# Finding the thickness of a film with (10-10) faces at which NiS (NiAs type) reaches a target surface energy

To find the thickness of a film with (10-10) faces that gives NiS (NiAs type) a surface energy of 0.455 J/m² (within 0.003 J/m²), I ran a series of PBE calculations in Quantum ESPRESSO 7.5. Only the following settings can be run: 6, 9, 11.9 and 14.9 Å.

I started at 6 Å, which gives 0.341 J/m².

At an end of the range, the first value was too low. There is nothing further out to try, so the search steps inward to 9 Å, where the value is 0.444 J/m².

The change was in the right direction, only too small. Continuing to 11.9 Å gives 0.445 J/m².

Still short of the target, though moving the right way, so I continued to 14.9 Å, which gives 0.453 J/m².

That falls within the tolerance around the target, which ends the search.